The question addressed here is which biaxial strain in the (001) plane gives Ba2ZrTiO6 (Amm2) an effective electron mass of 0.589 mₑ, to within 0.010 mₑ. Runs are carried out with PBEsol in GPAW. The set of permitted settings is limited to -3, -1.5, 0, +1.5 and +3 %, and any run must use one of these.

A first calculation at -1.5 % returns 0.616 mₑ. This is above the target, and a single run does not show which way to move, so a second run is made at +1.5 %. It gives 0.716 mₑ. Fitting a straight line to the last two results puts the target at roughly -2.3 %. The closest setting that can be used is -3 %, and it gives 0.589 mₑ. With this the target of 0.589 mₑ is met to within tolerance, and no further runs are needed.

For reference, the runs are summarised below in the sequence in which they were made.

| strain (%) | electron mass (mₑ) |
|---|---|
| -1.5 | 0.616 |
| 1.5 | 0.716 |
| -3 | 0.589 |